The task is to pick, from 9 point defects in crystals that contain oxygen, a crystal with a change in volume per atom of 8.607 % within 0.400 %. We calculate the change in volume per atom with PBEsol in the unnamed plane-wave code, one candidate at a time. The following table gives the distance to the site's neighbours of the candidates, as found in earlier calculations.

```
candidate  crystal structure                      defect  mean distance to neighbours (Å)
Sr2ZnMoO6               I4/m   V-doped, cell of 40 atoms                            1.878
Mg2SiO4                P-3m1   F-doped, cell of 42 atoms                            1.935
Ca3SiO                  Imma                       25% S                            2.616
Zn2BiSbO6                R-3   N-doped, cell of 30 atoms                            1.993
ScAlBi2O6                 R3  Sn-doped, cell of 30 atoms                            2.293
HfTi3O8                   Cm                     12.5% N                            1.924
ZrSiO4                I4_1/a  Ge-doped, cell of 48 atoms                            1.761
MgZnCdO3                  Cm  In-doped, cell of 36 atoms                            2.081
LaGaO3                  R-3c                     16.7% P                            2.458
```

For point defects in crystals that contain oxygen, a larger distance to the site's neighbours mostly goes with a larger change in volume per atom, as earlier results show. We use this to choose among the candidates.

For N-doped Zn2BiSbO6, the first candidate, the result is −1.445 %.

Since the result is too low, we move to Sn-doped ScAlBi2O6, whose distance to the site's neighbours of 2.293 Å is larger. Its result is −0.805 %.

That falls short, so a crystal with a larger distance to the site's neighbours is next. For Ca3SiO with 25% S, with a distance to the site's neighbours of 2.616 Å, we find 8.762 %.

This is the crystal we wanted, and the search ended after three runs.